# Finding the thickness of a film with (100) faces that gives LuZrAu4 (C2/m) the wanted surface energy

For LuZrAu4 (C2/m), we search for the thickness of a film with (100) faces that gives a surface energy of 1.352 J/m² within 0.002 J/m², calculating each setting with PBE in the unnamed plane-wave code. Keep in mind that calculations are available only at 4.4, 8.9, 13.3 and 17.8 Å, so the answer has to be one of these settings.

We start at 8.9 Å and obtain 1.336 J/m². Since the result lies below the target and a single run shows no trend, we add a run at 17.8 Å. It gives 1.357 J/m². The results at 8.9 Å and 17.8 Å lie on either side of the target. A run at 13.3 Å, between the two, gives 1.351 J/m². The target is met within the tolerance, and the search is complete.